**Target band gap among crystals of space group Cc**

Goal: a band gap of 5.78 eV, within 0.10 eV, among 10 crystals of space group Cc. One candidate per run, calculated with B3LYP in VASP. Before these calculations, each structure was relaxed with PBEsol. Known mean atomic mass for all candidates:

```
candidate	mean atomic mass (u)
Ga2SeS2	57
SiGeAs2O	53
HfSi2N4	42
Ga2Te2Se	95
RbCdH2I3O	75
SiGeP2O	36
Ga2TeSeS	76
Si2GeN4	26
Ge2SiN4	33
SiGeN2O	29
```

Within crystals of space group Cc, candidates with a higher mean atomic mass have mostly shown a smaller band gap in earlier results, which directs the selection.

Run 1: Ga2TeSeS, giving 2.23 eV.

This is too low, so the next candidate has a lower mean atomic mass: SiGeN2O, with 29 u. It gives 5.78 eV.

The crystal therefore meets the target 5.78 eV, which completes the search.